Searching crystals that contain fluorine for a target effective hole mass

The goal is an effective hole mass of 2.185 mₑ, within 0.070 mₑ, among 10 crystals that contain fluorine. We calculate candidates one by one with PBEsol in the unnamed code. The following table gives the band gap of the candidates, taken from earlier calculations.

```
candidate  structure  band gap (eV)
SrCa2F6        P-3m1           7.00
BiTeF         P6_3mc           1.06
ZnPbF4        Cmc2_1           4.42
In2NiF4       I4/mmm           0.42
Li4AgF5       I4/mmm           0.38
PbF2            Pnma           4.22
CaMgBiF       P4/nmm           0.64
BaYSe2F       P4/mmm           1.45
Cs2RbInF6      Fm-3m           5.46
BaF2            Pnma           7.06
```

Among crystals that contain fluorine, a larger band gap mostly goes with a larger effective hole mass, according to earlier results. This guides which candidate we try. Our first calculation, for BaYSe2F, yields 0.426 mₑ. We need a higher result, so we take BaF2, with a larger band gap of 7.06 eV. The calculation gives 2.146 mₑ. This is the crystal we look for, and no further candidates are needed.